At which pressure does the minimum optical phonon frequency of Pt3Sn (Cu3Au type) reach 111.3 cm⁻¹, within 0.9 cm⁻¹? I answer this with PET-OMAD-S calculations in UPET 0.3.1. The settings I can compute are limited to 0, 3, 6, 9 and 12 GPa.

At 9 GPa, the result is 104.6 cm⁻¹. The value is below the target. To find the direction, I run a second point at 12 GPa, which gives 111.0 cm⁻¹. This result lies within the tolerance of the target, and I stop after two runs.